At which share of Sr replaced by Mg does SrO (rock salt) have a Debye temperature of 440.6 K, within 10.0 K? This is determined with r2SCAN calculations in VASP. Runs are possible only at 0, 25, 50 and 75 %.

Starting at 75 % gives 706.6 K. The first run already used a setting at the end of the range, and its value came out too high. That leaves only the settings on one side of it, so the next run uses 25 %. It gives 498.4 K. The last two runs, joined by a straight line, meet the target at roughly 11 %. The next run is at 0 %: 443.8 K. The target is met within the tolerance, which ends the search.

The following table summarizes each run in the sequence in which it was carried out.

```
share replaced (%)	elastic Debye temperature (K)
75	706.6
25	498.4
0	443.8
```